## Finding the biaxial strain in the (001) plane that gives In2AsP (P-4m2) the band gap we want

At which biaxial strain in the (001) plane does In2AsP (P-4m2) reach a band gap of 0.169 eV, within 0.002 eV? We answer that by running PBE calculations in FLEUR. The geometries come from an earlier relaxation with PBEsol. Keep in mind that the choices are -2.4, -1.2, 0 and +2.4 %. We can't do a run at any other setting.

At 0 %, the result is 0.152 eV.
We're under the target. To see which way things go, we try -1.2 %, and that gives 0.164 eV.
That moved us toward the target but not all the way, so we push on to -2.4 %. It gives 0.169 eV.
That's within the tolerance of the target, so we can stop here.